The band gap of crystals of three elements and the selection of a candidate

Calculations with HSE06+D3(BJ) in the unnamed plane-wave code are used, one candidate at a time, to find which of 12 crystals of three elements has a band gap of 2.026 eV to within 0.100 eV. Relaxed structures were taken from a prior step with r2SCAN+D3(BJ).

For all candidates, the known mean atomic mass is given in the following table.

```
candidate	mean atomic mass (u)
TiGeTe6 (C2/m)	111
TaMo4Se10 (P1)	90
ScSiSe3 (R-3)	62
WMo3Se8 (Imm2)	92
HfTiS4 (P-3m1)	59
MgH6C2 (P2_1/c)	6
VClO (Pmmn)	34
TeH8C13 (P2/c)	13
NbMo3S8 (Imm2)	53
Sn4Se7S (Cm)	88
Al2GaTe3 (C2/m)	84
Nb3ReSe8 (Cm)	91
```

Among crystals of three elements, a higher mean atomic mass has mostly gone with a smaller band gap in earlier results, and the choice of candidates follows this. For MgH6C2, the first candidate, the band gap comes out as 4.881 eV. The result is too high, so the next candidate should have a higher mean atomic mass: Al2GaTe3, at 84 u, which gives 1.993 eV. Since the result is close enough to the target of 2.026 eV, this is the crystal sought, found after two runs.